## Choosing the strain along [0001] under uniaxial stress at which KSrCO3F (P-6m2) attains a required static permittivity

We want the strain along [0001] under uniaxial stress at which KSrCO3F (P-6m2) has a static permittivity of 15.5, within 0.2. To find it, runs are made with PBEsol in the unnamed code. A run may be requested at -0.75, 0, +0.75 and +1.5 %, but not at any other setting.

We begin at 0 %, which gives 13.3.

Too low, then. Since one run alone does not indicate the direction, we make a second at −0.75 % and obtain 15.4. That is close enough to the target to count, and the search ends here.